## Searching films with (11-20) faces for a wanted surface energy

In this part we want to find which of 11 films with (11-20) faces has a surface energy of 2.4 J/m², within 0.1 J/m². The surface energy is calculated for one candidate at a time with PET-MAD-S 1.6 in UPET 0.3.1. Here are the mean nearest-neighbour distances of all the candidates, as found in earlier calculations.

| candidate | crystal structure | film | mean nearest-neighbour distance (Å) |
|---|---|---|---|
| Al2SbP(11-20) | R3m | 8.2 Å | 2.4243 |
| CaAgAs(11-20) | P6_3/mmc | 4.4 Å | 2.7202 |
| TaMoC2(11-20) | P-6m2 | 8.9 Å | 2.1256 |
| CdPbSeS(11-20) | P3m1 | 8.1 Å | 2.6215 |
| MgCdS2(11-20) | R-3m | 11.4 Å | 2.5298 |
| Ta2AsP(11-20) | P-6m2 | 8.3 Å | 2.5015 |
| Ge2PbC(11-20) | P-6m2 | 7.9 Å | 2.1090 |
| Cr2GaC(11-20) | P6_3/mmc | 4.3 Å | 2.0554 |
| Cd4Te3Se(11-20) | R3m | 4.6 Å | 2.6978 |
| ZrB2(11-20) | P6/mmm | 6.3 Å | 1.9888 |
| Sc2In(11-20) | P6_3/mmc | 7.6 Å | 2.9857 |

Among films with (11-20) faces, earlier results show that a lower surface energy is mostly found where the mean nearest-neighbour distance is larger. This guided our choice. For Sc2In(11-20), our first candidate, we get a surface energy of 1.3 J/m². This is too low, so next we tried a crystal with a smaller mean nearest-neighbour distance: Cd4Te3Se(11-20), whose mean nearest-neighbour distance is 2.6978 Å. It gives 0.2 J/m². For Cd4Te3Se(11-20), the result moved away from the target, against the rule of thumb, so the mean nearest-neighbour distance is not all that counts. We carried on with the search. Since the value is below the target, Cr2GaC(11-20) is chosen for its smaller mean nearest-neighbour distance (2.0554 Å). Result: 2.5 J/m². Since this is within the tolerance of the target, we can stop here.